Calculations with PBE in VASP are used to find the strain along [001] under uniaxial stress at which the minimum direct gap of MgGeO3 (C2/c) comes to 2.544 eV, within 0.008 eV. The choice is limited to 0, +1.5, +3 and +4.5 %, since these are the only settings at which runs can be made.

At 0 %, the first run yields 2.643 eV.

The first run used a setting at one end of the available range, and its result was too high. Only settings on one side of it remain, so the next run uses +1.5 %, which gives 2.595 eV.

Following a straight line through the last two runs, the target lies near +3.1 %. The next run uses +3 %, the nearest setting, and gives 2.539 eV.

This meets the target of 2.544 eV within the tolerance, and no further runs are needed.